## Band gap of HgSe (zinc blende) as a function of thickness of a film with (110) faces

The workflow varies the thickness of a film with (110) faces for HgSe (zinc blende). It stops when the calculated band gap is within 0.04 eV of 0.51 eV. All runs use HSE06+D3(BJ) in VASP. Before these calculations, the structures had been relaxed with PBE. Runs are possible only at the following settings: 6.6, 11.1, 15.5 and 19.9 Å.

The starting setting is 15.5 Å. The calculated value there is 0.68 eV. The first value exceeds the target. To find the direction, a second run is made at 6.6 Å. Its result is 1.39 eV.

The search reverses direction. The next run uses 19.9 Å. It yields 0.52 eV. This value lies within the tolerance. The search is complete after three runs.